**Using the biaxial strain in the (0001) plane to bring the mean nearest-neighbour distance of Si9Ge2C (P3m1) to a chosen value**

What we set out to find was the biaxial strain in the (0001) plane that brought the mean nearest-neighbour distance of Si9Ge2C (P3m1) to 2.2702 Å within 0.0010 Å, using PBEsol calculations in GPAW. Only the settings -0.8, 0, +0.8 and +1.6 % are admissible for the calculations.

The first run, at 0 %, gave 2.2520 Å. Since stretching a crystal usually moves its atoms apart, and our value was too low, we went to +0.8 % next. It came out at 2.2611 Å.

A straight line through the last two runs reached the target at about +1.60 %. The nearest setting available was +1.6 %, and it gave 2.2697 Å. This was close enough to 2.2702 Å, so no further runs were needed.